# Searching crystals that contain tantalum for a target electronic permittivity

Using LDA in VASP, candidates from 9 crystals that contain tantalum are calculated one after the other until one has an electronic permittivity within 0.09 of 5.93.

Band gaps for each candidate, from earlier calculations:

```
candidate   structure  band gap (eV)
YTaO4           P-4m2          2.242
BaNaZrTaO6      F-43m          2.636
TaNbB2O8        I-4m2          3.079
LiTaO3         P4/mbm          2.330
ScTaSn2O6      P4/mmm          1.467
TaAlGe2O8       I-4m2          3.827
LiTaO3            R3c          3.738
ScTaPb2O6      P4/mmm          1.867
LuTaO4          P-4m2          2.328
```

For crystals that contain tantalum, past results show a larger band gap usually together with a lower electronic permittivity. Candidates are picked accordingly.

A first calculation on ScTaPb2O6 returns 7.12. The result lies above the target, so the search moves to a larger band gap. BaNaZrTaO6, at 2.636 eV, gives 4.96. The two most recent results, joined by a straight line, point to a band gap of roughly 2.291 eV. LuTaO4, with 2.328 eV, is the nearest remaining candidate, and its calculation gave 5.88. Close enough to 5.93. This crystal is the one, found after three runs.